Let's find the shear strain between [0001] and [11-20] at which the Fermi velocity of Ti (hcp) hits 2.441 ×10⁵ m/s, within 0.004 ×10⁵ m/s. We use Elk with LDA for each run. One thing to keep in mind is that the structures were relaxed with r2SCAN before these calculations were done. The settings we can run are 0, +2.25, +4.5 and +6.75 %, and those are the only ones available to us.

We begin at +6.75 %, which gives 2.506 ×10⁵ m/s. Since the first run sat at one end of the range and its value was already too high, there is only one direction left to go. So we move to +4.5 %, which gives 2.476 ×10⁵ m/s. Putting a straight line through the last two results puts the target at roughly +1.9 %. The closest setting is +2.25 %, and there we get 2.442 ×10⁵ m/s. That is within the tolerance, and the search stops after three runs.

Here are all the runs described above, in the order they were made.

| strain (%) | mean Fermi velocity (×10⁵ m/s) |
|---|---|
| 6.75 | 2.506 |
| 4.5 | 2.476 |
| 2.25 | 2.442 |